# Search among crystals of three elements for a target band gap

The target was a band gap of 1.44 eV, within 0.10 eV, among 10 crystals of three elements. Calculations used HSE06@PBE in GPAW 26.7.0, one candidate at a time. All structures were taken from prior relaxations with r2SCAN.

For all candidates, the mean atomic mass was known beforehand:

```
candidate	structure	mean atomic mass (u)
KBiS2	R-3m	78.05
CdCO3	R-3c	34.48
K2PbBr6	P4/mnc	84.98
Pb2SeS	C2/m	131.36
AlHO2	Pmn2_1	15.00
LaInO3	Pnma	60.35
Hf2N2O	C2/m	80.20
Cs3AuS	P6_3/mmc	125.55
NaCaP	P-62m	31.35
Rb4MoS4	P-43m	62.90
```

Earlier results for crystals of three elements showed that those with a higher mean atomic mass mostly had a smaller band gap. This trend guided the choice of candidates. The search began with CdCO3, which gave 4.61 eV. Too high. A higher mean atomic mass was sought, and K2PbBr6, at 84.98 u, gave 1.53 eV. After two runs, K2PbBr6 gave 1.53 eV, meeting the target of 1.44 eV.